We determine the strain along [11-20] under uniaxial stress at which Cd3HgS4 (P3m1) has a uniaxial stress of 1.766 GPa. The tolerance is 0.200 GPa. Calculations use Stillinger-Weber as implemented in LAMMPS. Calculations are available only at -2, -1, +1 and +2 %.

We begin with -2 %, which gives -1.972 GPa. The result to date is too low. The next step follows from the fact that more stretching needs more tensile stress. Setting -1 % gives -0.967 GPa.

A linear estimate from the last two runs points to about +1.7 %. We run the closest available setting, +2 %. This yields 1.856 GPa. With this result inside the tolerance, the search stops.

The table below gives every run in chronological order.

```
strain (%)  uniaxial stress (GPa)
-2                         -1.972
-1                         -0.967
2                           1.856
```